Biaxial strain in the (0001) plane and the density of Zn2SeS (P3m1)

Using MACE-MPA-0 in MACE, I searched for the biaxial strain in the (0001) plane at which Zn2SeS (P3m1) has a density of 4.664 g/cm³, within 0.005 g/cm³. My runs can be set up at -1.5, -1, -0.5 and 0 % and nowhere else.

The first run, at 0 %, gives 4.561 g/cm³. The current value is too low. From physics, stretching a crystal usually lowers its density. The next setting is therefore −1 %, and there the value is 4.627 g/cm³.

The linear estimate from the last two runs is about −1.56 %. I used −1.5 %, the nearest setting available, and it gives 4.661 g/cm³. This is within the tolerance, so I ended the search here.